The question considered here is which of 14 films that contain tin reaches a surface energy of 0.342 J/m² to within 0.030 J/m². Calculations in GPAW 26.7.0 with PBE address it, candidate by candidate.

Values of the mean nearest-neighbour distance, obtained in earlier calculations, are available for all candidates and are given below.

```
candidate        crystal structure    film  mean nearest-neighbour distance (Å)
SnPbTeSe(11-20)                R3m   8.9 Å                                2.867
SnPbTeS(010)                    Cm   4.4 Å                                2.741
Si6SnC(11-20)                  R3m  11.3 Å                                2.142
Cu2AuSn(100)                  Ama2   4.4 Å                                2.663
AgSn2(111)                fluorite   3.9 Å                                2.903
AuPdSn8(010)                  C222   5.9 Å                                2.795
Ge2SnN4(010)                P2_1/m   8.1 Å                                1.864
CuSn4(110)                    Ccce  11.3 Å                                2.702
GeSnO4(010)                   Cmmm  10.0 Å                                1.957
Ge4SnC(11-20)                 P3m1   7.8 Å                                2.275
Cu2AgSn(010)                P2_1/m   6.7 Å                                2.692
Cd2SnO4(010)                  Pbam  10.1 Å                                2.118
GeSnTeS(010)                    Cm   6.3 Å                                2.600
Mg2Sn(111)            antifluorite  15.7 Å                                2.903
```

In selecting candidates, use is made of the observation, based on earlier results for films that contain tin, that a larger mean nearest-neighbour distance is mostly associated with a lower surface energy.

1. The calculation for Cd2SnO4(010), taken first, gives 0.736 J/m².
2. This value is too high, so a crystal with a larger mean nearest-neighbour distance is considered next: GeSnTeS(010), whose mean nearest-neighbour distance is 2.600 Å. It gives 0.295 J/m².
3. The result is below the target, which points to a crystal with a smaller mean nearest-neighbour distance. For Ge4SnC(11-20), with a mean nearest-neighbour distance of 2.275 Å, the value obtained is 0.325 J/m².

The result matches the target of 0.342 J/m² within the tolerance, so this crystal is identified as the one sought.